For 8 crystals of space group P2, the aim is to find one with a band gap of 2.1 eV (tolerance 0.2 eV). The band gap was obtained one candidate at a time, using LAK in VASP. The following table lists the previously calculated formation energy of each candidate.

| candidate | formation energy (eV/atom) |
|---|---|
| NbVIn2O8 | -2.4529 |
| ZrTiWSi6 | -0.3072 |
| HfTiWSi6 | -0.3040 |
| GeSn3O8 | -1.9558 |
| TaNbIn2O8 | -2.6808 |
| Ti3GeO8 | -3.0001 |
| NbIn2SbO8 | -2.2362 |
| Si3GeO8 | -2.5277 |

Earlier results for crystals of space group P2 indicate that those with a higher formation energy mostly have a smaller band gap, and the choice was guided by this. NbVIn2O8 was calculated first and gives 2.4 eV. The value is too high. A candidate with a higher formation energy, NbIn2SbO8 at -2.2362 eV/atom, was calculated next and yields 3.2 eV. Against expectation from formation energy, the result for NbIn2SbO8 is further off. Thus formation energy is not all that counts, and the search proceeds. As the result is above the target, GeSn3O8 was chosen next for its higher formation energy (-1.9558 eV/atom). This gives 2.2 eV. This crystal meets the tolerance and is the one that was looked for.